### Identifying a crystal with a target transverse speed of sound among crystals that contain arsenic

We sought, among 13 crystals that contain arsenic, a crystal with a transverse speed of sound of 2.0 km/s to within 0.1 km/s. Candidates were calculated one after another with PET-OMAD-S using UPET 0.3.1.

The mean atomic mass of each candidate is already known and is listed below.

| candidate | structure | mean atomic mass (u) |
|---|---|---|
| AlB3As2P2 | R3m | 33.90 |
| AlIn2As3 | Imm2 | 80.23 |
| In4Cu2AsPSe4 | C222 | 84.01 |
| Li4ZnCd3As4 | P-43m | 60.84 |
| Ga7Sb3As2P2 | P1 | 76.08 |
| Al2AsP | P2_13 | 39.96 |
| Al6SbAs3P2 | Cm | 47.53 |
| Ga3In2AuAs6 | P3m1 | 90.44 |
| AlIn3As4 | P3m1 | 83.89 |
| Mg6Sb3As | Cm | 58.60 |
| AlGaIn2As3P | Cm | 72.76 |
| Al2InAs3 | Imm2 | 65.59 |
| Al4GaIn2As7 | Imm2 | 66.55 |

The choice of candidates was guided by earlier results for crystals that contain arsenic, in which a higher mean atomic mass mostly goes with a lower transverse speed of sound.

We began with Ga7Sb3As2P2, for which the transverse speed of sound is 2.6 km/s. With the value above the target, the search moved to In4Cu2AsPSe4, a crystal with a higher mean atomic mass (84.01 u), which gives 2.0 km/s. As this value matches the target within the tolerance, the search ends with this crystal, after two runs in total.